We look among 13 crystals that contain tin for one whose mean nearest-neighbour distance equals 2.48 Å to within 0.02 Å. Each candidate in turn receives an SCAN calculation in VASP.

We know the mean atomic mass of all candidates in advance, as the table below shows.

| candidate | structure | mean atomic mass (u) |
|---|---|---|
| MgCu2SnTe4 | I-4 | 97.56 |
| KYSn2O6 | Fm-3m | 46.14 |
| Sr2ZrSnO6 | Fm-3m | 48.12 |
| Sn2TeSe | R-3m | 111.00 |
| Ge9Sn | Imm2 | 77.24 |
| SnPbO3 | cubic perovskite | 74.78 |
| MgHfZnSnO6 | R3 | 48.29 |
| NbSi2Sn2PbC2 | Pm | 77.21 |
| MgSnO3 | cubic perovskite | 38.20 |
| BaZr2SnO6 | Amm2 | 53.45 |
| SiSn3O8 | Immm | 42.68 |
| Si5Sn3 | Cm | 62.07 |
| ZrGeSn2Se4S4 | C2 | 70.45 |

Among crystals that contain tin, a higher mean atomic mass mostly goes with a larger mean nearest-neighbour distance, as earlier results show. The search uses this relation to choose its candidates. The search starts with KYSn2O6. Its mean nearest-neighbour distance is 2.18 Å. This result is too low, so we turn to a crystal with a higher mean atomic mass: ZrGeSn2Se4S4, whose mean atomic mass is 70.45 u. It gives 2.38 Å. The last two results, joined by a straight line, point to a mean atomic mass of about 82.61 u. Of the candidates left, Ge9Sn (77.24 u) comes closest, and its calculation returns 2.48 Å. Ge9Sn reaches 2.48 Å within the tolerance, at 2.48 Å. This ends the search.